This search uses LDA in VASP to find out at which share of Ge replaced by Si the formation energy of GeSeS (Pc) comes to -0.48 eV/atom, within 0.01 eV/atom. The available settings are limited to 0, 25, 50, 75 and 100 %.

At 100 %, the first result is -0.55 eV/atom.

Run one used an extreme setting, and its value was too low. That leaves settings on one side only, and 75 % comes next, giving -0.48 eV/atom. That falls within tolerance, which finishes the search in two runs.